At what biaxial strain in the (001) plane does the volume per atom of NiGe (Pnma) come to 13.20 Å³, within 0.02 Å³? Calculations with PBEsol in VASP provide the answer. I could run the calculations only at the following settings: -2, -1, 0, +1 and +2 %.

I began at 0 %, which gave 13.12 Å³.

The last result was too low, and because stretching a crystal usually gives it more volume, the following run used +1 %. It returned 13.21 Å³. This is within the tolerance, so the search ended there after two runs.